To find which of 10 crystals of three elements has a shear modulus within 4.0 GPa of 80.2 GPa, I calculated the candidates in turn with PBE, using GPAW.

I already had the volume per atom of every candidate from previous calculations, listed below.

```
candidate         structure  volume per atom (Å³)
K6BrCl5                P2/m                32.907
SiPbO3     cubic perovskite                10.563
Na3ICl2               P-3m1                26.687
Zn4TeSe3              P-43m                24.931
LiTaRu2             Heusler                14.297
AlGa2As3               P3m1                23.850
Al2AsP                P-4m2                22.209
ZrAlC2               P4/mmm                11.747
Hf2TiC3               P-3m1                11.851
TaNbW2               P4/mmm                17.003
```

For crystals of three elements, previous results suggest that a larger volume per atom tends to mean a lower shear modulus, and I picked candidates accordingly.

I started with AlGa2As3, whose shear modulus came out at 39.9 GPa. Too low. Next I took TaNbW2, whose volume per atom is smaller (17.003 Å³), and got 79.7 GPa. So this is the crystal I was looking for, and I stopped after two runs.